Picking one of the crystals that contain ruthenium by its density of states near the Fermi level

The question here is which of 14 crystals that contain ruthenium has a density of states near the Fermi level of 0.75 states/eV per atom, within 0.04 states/eV per atom. The density of states near the Fermi level is calculated with PBE in CP2K 2026.2, one candidate at a time.

The mean atomic mass of each candidate is already known and is listed below.

| candidate | mean atomic mass (u) |
|---|---|
| LaRu2Ge2 (I4/mmm) | 97 |
| AlCoRuSn (P4mm) | 76 |
| Tl3RuF6 (Fm-3m) | 83 |
| Al2Ru (CdI2 type) | 52 |
| Rh3Ru (P6_3/mmc) | 102 |
| AgRu3 (P4/mmm) | 103 |
| LaYRu4P4 (C2/m) | 76 |
| Al4Ni2RhRu (R-3m) | 54 |
| ScRuBi2O6 (R3) | 66 |
| Ti2RuRe (Heusler) | 96 |
| RhRu (R-3m) | 102 |
| ZrRu2N3 (I4/mmm) | 56 |
| Sr2NbRuO6 (I4/m) | 47 |
| Sr2ZrRuO6 (C2/m) | 46 |

What helps here is that, for crystals that contain ruthenium, earlier results show a higher mean atomic mass mostly going with a higher density of states near the Fermi level. I picked candidates on that basis. The first calculation, for LaYRu4P4, gave 0.41 states/eV per atom. The value is too low, so the next choice was Ti2RuRe, whose mean atomic mass is higher at 96 u. It came out at 0.74 states/eV per atom. Since that is close enough to 0.75 states/eV per atom, this crystal is the one the search was meant to find, and the search ends after two runs.